### Searching among crystals of space group Pm-3m for a given longitudinal speed of sound

We are given 11 crystals of space group Pm-3m and wish to find one whose longitudinal speed of sound lies within 0.100 km/s of 4.389 km/s. The longitudinal speed of sound is computed for a single candidate at a time, with PET-MAD-S 1.6 in UPET. For each candidate the volume per atom has been calculated before, and the values are listed in the table.

| candidate | volume per atom (Å³) |
|---|---|
| V4N3O | 8.7 |
| SrB6 | 10.5 |
| HfTa3C4 | 11.4 |
| Ca3SbCl3 | 30.0 |
| Na3SI | 29.5 |
| Th3YN4 | 16.4 |
| Ca3PCl3 | 26.3 |
| La3AlC | 27.7 |
| Y3CdN | 22.2 |
| Ca4Te3Se | 31.0 |
| Sc3SnC | 18.5 |

Among crystals of space group Pm-3m, a larger volume per atom has mostly gone with a lower longitudinal speed of sound in earlier results, and this guides which candidate to try.

The first candidate is Sc3SnC, whose longitudinal speed of sound comes out at 6.397 km/s. Since the value is too high, we choose Ca3SbCl3, with a larger volume per atom of 30.0 Å³, and obtain 4.859 km/s. Too high, so a larger volume per atom is wanted. We take Ca4Te3Se (31.0 Å³), which yields 4.363 km/s. That matches the target of 4.389 km/s, so this crystal is the one sought.